Calculations with PBE, performed in the unnamed code, were used to establish at which biaxial strain in the (0001) plane the mean nearest-neighbour distance of LaGaO3 (R-3c) came to 2.0861 Å within a tolerance of 0.0020 Å. Only the settings -1.2, 0, +1.2 and +2.4 % were accessible to the calculations.

The first run, at +1.2 %, gave 2.1001 Å.
The current value was too high, and because stretching a crystal usually moves its atoms apart, the search turned to the side this implied. At 0 % the result was 2.0855 Å.
The value was within the tolerance, so the search concluded after two runs.